### Candidate search for a given shear modulus among crystals that contain aluminium

The question is which of 13 crystals that contain aluminium reaches a shear modulus of 114.06 GPa within 1.00 GPa. Calculations with PET-OMAD-S in UPET address one candidate at a time.

For each candidate, the formation energy is already available from earlier calculations. Values are listed below.

\begin{tabular}{lrr}
\hline
candidate & structure & formation energy (eV/atom) \\
\hline
Al2InAsP2 & Cm & -0.409 \\
AlCu2Ag & Pm & -0.035 \\
Al3GaIn5Sb3As6 & P31m & -0.179 \\
Al5SbAsP3 & R3m & -0.411 \\
Al2Ga2SbN3 & Pm & -0.476 \\
Al6AsP5 & Cm & -0.543 \\
ScAl3Ir4 & Im-3m & -0.953 \\
Al2BAsP2 & I-4m2 & -0.236 \\
AlInSbAs & P3m1 & -0.158 \\
TiAl6W & P4/mmm & -0.277 \\
Al2GaAsP2 & I-4m2 & -0.459 \\
SrAl2As2 & P6\_3/mmc & -0.656 \\
Al4SbAs3 & I-42m & -0.338 \\
\hline
\end{tabular}

Among crystals that contain aluminium, a higher formation energy mostly goes with a lower shear modulus, according to earlier results. The search uses this.

Starting with Al3GaIn5Sb3As6, the calculation gives 26.02 GPa. The value is too low. SrAl2As2, with a lower formation energy of −0.656 eV/atom, comes next and gives 39.58 GPa. Below target. ScAl3Ir4, whose formation energy is lower at −0.953 eV/atom, gives 114.68 GPa. This crystal is the one sought. Search complete.